# Finding a crystal with a set ionisation energy among films with (110) faces

We have 11 films with (110) faces and want one with an ionisation energy of 5.00 eV, allowing 0.10 eV. Calculations with HSEsol in VASP 6.6.1 are made for one candidate at a time. We did not relax the structures with the same method: that step had already been done with PBEsol.

The band gap of each candidate is known from earlier calculations and is listed below.

```
candidate	crystal structure	film	band gap (eV)
GaCuSe2(110)	I-42d	5.9 Å	1.391
SiGe(110)	zinc blende	9.8 Å, H-capped	1.651
GaN(110)	–	8 Å, Ga at the surface	0.185
GaAs(110)	zinc blende	16.1 Å	1.502
AlSb(110)	zinc blende	4.4 Å	2.027
InTe(110)	C2/m	8.3 Å	0.867
AgBr(110)	–	14 Å, Ag at the surface	1.917
SiO2(110)	I-42d	5.3 Å	5.942
GaB2As3(110)	Cmc2_1	16.1 Å	1.367
TiO2(110)	I4_1/amd	6.7 Å	3.681
Zn5Te2S3(110)	–	10 Å, Te at the surface	1.980
```

We let earlier results for films with (110) faces guide the choice. In those, a larger band gap mostly came with a higher ionisation energy. Starting with AgBr(110), we obtain 6.27 eV. The result is above the target. We therefore try GaN(110), with a smaller band gap of 0.185 eV, and obtain 5.09 eV. The search is finished, since this crystal comes close enough to 5.00 eV. It took two runs.